Search among crystals of space group P2_1/m for a target formation energy

This entry searches 15 crystals of space group P2_1/m for one with a formation energy of -2.82 eV/atom, within 0.10 eV/atom. Candidates are calculated one by one with LDA in SIESTA.

Known mean nearest-neighbour distance, taken from earlier calculations, per candidate:

```
candidate,mean nearest-neighbour distance (Å)
ZrSeS,2.569
BeAlGaO4,1.703
Ti2NiCu,2.473
PdIrSi2,2.401
BeGa2O4,1.724
ZrPtSe4,2.567
BaSO3,1.782
MoSnS4,2.468
WSnS4,2.472
MgSb2,2.923
AgBiO2,2.079
TiMoTe4,2.720
WMoO6,1.820
TiPtSe4,2.522
WMo,2.705
```

The choice follows a trend seen in earlier results for crystals of space group P2_1/m. There, a larger mean nearest-neighbour distance mostly means a higher formation energy.

First candidate: MgSb2, with -0.11 eV/atom.

That is too high. So the next candidate has a smaller mean nearest-neighbour distance: WMoO6, with 1.820 Å. It gives -2.37 eV/atom.

Above the target. A smaller mean nearest-neighbour distance is needed, so BeAlGaO4 comes next, with 1.703 Å. Its result is -2.78 eV/atom.

This is the one that was looked for, with the target of -2.82 eV/atom met.